To find the strain along [110] under uniaxial stress that gives ZrO2 (P4_2/nmc) a maximum zone-centre phonon frequency without LO shift of 650.11 cm⁻¹ (within 0.80 cm⁻¹), I ran a series of PBEsol calculations in VASP 6.6.1. Runs can be set up at -2.25, -1.5, -0.75 and 0 %, but not at any setting other than these.

Starting at -0.75 %, the calculation gives 643.78 cm⁻¹.

The result falls short of the target, but one point gives no direction. A run at -2.25 % gives 657.41 cm⁻¹.

Drawing a straight line through the last two points puts the target near -1.45 %. I used -1.5 %, the closest available setting, and got 650.39 cm⁻¹.

That counts as a match for the target, and the search is finished after three runs.